The question is at which share of Zn replaced by Mg the volume per atom of Zn3HgSe2S2 (Cm) comes to 24.04 Å³, within 0.10 Å³. It is settled by PBE calculations run in SIESTA 5.4.2. Possible settings: 0, 33.3, 50, 83.3 and 100 % only.

Starting at 100 %: 26.42 Å³.

The first run used an extreme setting and gave a value that is too high, so only settings on one side remain. Next is 83.3 %, which gives 26.01 Å³.

A linear estimate from the last two runs points to about 3 %. The closest available setting, 0 %, gives 24.06 Å³.

This is within the tolerance, so the search ends.